### Finding the right biaxial strain in the (10-10) plane for a chosen volume per atom in AuPd (R-3m)

Calculations with PBE, run in VASP, are used here to find the biaxial strain in the (10-10) plane that brings the volume per atom of AuPd (R-3m) to 16.68 Å³ within 0.02 Å³. The search is confined to 0, +0.75, +1.5 and +2.25 %, as these are the only settings at which runs can be made.

To begin with, a calculation at 0 % yields 16.58 Å³. The result so far is too low, and physics points the way: stretching a crystal usually gives it more volume. Moving accordingly to +0.75 % gives 16.69 Å³. That is within the tolerance, so the search ends after two runs.